**Tuning the volume per atom of CrAg6GeS8 (Pm) by biaxial strain in the (010) plane**

To see at which biaxial strain in the (010) plane CrAg6GeS8 (Pm) attains a volume per atom of 21.319 Å³, within 0.020 Å³, we run a sequence of calculations with PET-OMAD-S in UPET. The calculations are limited to a fixed set of settings, namely -2, -1, 0, +1 and +2 %, and no values in between are available.

The first run, at 0 %, gives 21.109 Å³. The value so far is too low. Since stretching a crystal usually gives it more volume, the next setting should lie on the side this indicates, and so we take +1 %, which gives 21.215 Å³. If we draw a straight line through the last two points, it meets the target near +2.0 %. We take +2 %, the closest setting we have, and obtain 21.319 Å³. That meets the tolerance, and we can stop after three runs.